We searched 12 crystals that contain indium for one with a band gap of 3.28 eV, within 0.08 eV. Each candidate was calculated in turn with HSE06@PBE in GPAW. Structural relaxation had been done with PBEsol before these calculations.

The known mean atomic mass of every candidate is listed below.

```
candidate   structure  mean atomic mass (u)
AlInB3N5           Cm                 24.43
TaInO4          P-4m2                 59.96
Al7InN8        P4/mmm                 25.98
Ga3InN4            Cm                 47.50
Ga5InAs3P3         Cm                 65.09
AlGaIn2S5O         Cm                 50.26
Ga3InN4            Pm                 47.50
YAl4InN6           Cm                 32.97
Ga5InP6          P3m1                 54.11
AlIn2BN4          I-4                 40.43
GaIn3P4           R3m                 67.26
In2SnO5          Pnma                 53.54
```

Among crystals that contain indium, a higher mean atomic mass mostly goes with a smaller band gap, according to earlier results. This trend guided the search. We began with Al7InN8, which gives 3.59 eV. The value is too high. The next candidate, YAl4InN6, has a higher mean atomic mass of 32.97 u and gives 3.34 eV. This crystal meets the target of 3.28 eV, and the search ends.